The question is at which share of Te replaced by Se the lattice parameter b of FeTe2 (Pnnm) reaches 6.042 Å, within 0.020 Å. This is answered by calculations with PBEsol in the unnamed plane-wave code. Apart from 0, 25, 50, 75 and 100 %, no settings are accessible to the runs.

Starting at 100 %, the result is 5.689 Å. A result that is too low at the edge of the range leaves only one direction open. Accordingly, 50 % was chosen next, giving 5.935 Å. A straight line through the last two runs reaches the target at about 28 %. The nearest available setting is 25 %, which gives 6.052 Å. The result is close enough to the target of 6.042 Å, and three runs were needed in total.